We search for the share of Sn replaced by Ge that sets the lattice parameter c of Si7Sn (Cm) to 6.78 Å within 0.01 Å. Each run uses PBEsol in VASP. Calculations are available only at 0, 33.3, 66.7 and 100 %.

The initial setting is 100 %. It yields 6.65 Å. Starting from the end of the range gives a value that falls short of the target. All remaining settings lie on one side. The next choice is 33.3 %, giving 6.74 Å. The last two runs define a straight line. This line meets the target at about 4 %. We use 0 %, the nearest available setting, and obtain 6.79 Å. It matches 6.78 Å within the tolerance. The search ends after three runs.